Our task is to find the share of Mn replaced by Fe at which LiMnAsO4 (Pnma) has a net spin moment per atom of 0.711 μB, within 0.007 μB. We shall do this by running HSE06 calculations in VASP 6.6.1. The crystal structures used here had already been relaxed with PBE, which is a different method. Only the following settings are available for the runs: 0, 25, 50, 75 and 100 %.

The first run, at 25 %, gives 0.679 μB. We are below the target, and we cannot tell from one result which way to go. A run at 0 % gives 0.714 μB.

This lies within the tolerance, so the search is finished after two runs. For the record, interpolation between the runs puts exactly 0.711 μB at about 2.1 %.